For TiSiO4 (Cmmm), the share of O replaced by F is varied until the lattice parameter a lies within 0.0050 Å of 6.2127 Å. The lattice parameter a at each setting is calculated with PBE in Quantum ESPRESSO. Runs are available only at 0, 6.25, 12.5 and 25 %.

A first calculation at 0 % yields 6.2832 Å.

The first result, obtained at the outermost setting, exceeds the target. All remaining settings therefore lie in one direction, and the next run, with 12.5 %, gives 6.2134 Å.

The result matches the target of 6.2127 Å within the tolerance, so the search stops after two runs.